### Pressure and the width of the top valence band of GaCuSe2 (chalcopyrite)

For GaCuSe2 (chalcopyrite), we look for the pressure at which the width of the top valence band equals 1.04 eV within a tolerance of 0.03 eV. The answer is found by running r2SCAN calculations in the unnamed plane-wave code at several settings. Calculations in this data set can be run only at 0, 1.8, 4.2, 9, 18, 30 and 45 GPa, and no intermediate settings are available.

Starting at 0 GPa, the value obtained is 0.93 eV.

The search began at one end of the settings, where the result turned out too low. Only one direction was left open after that, and the following run, at 1.8 GPa, gave 0.98 eV.

According to a linear estimate based on the last two runs, the target is reached at about 4.0 GPa. The nearest available setting is 4.2 GPa, where the result is 1.05 eV.

With this the search was complete, since the result is within the tolerance.

All of the runs discussed so far are collected in the following table, in the order in which they were made.

| pressure (GPa) | top valence band width (eV) |
|---|---|
| 0 | 0.93 |
| 1.8 | 0.98 |
| 4.2 | 1.05 |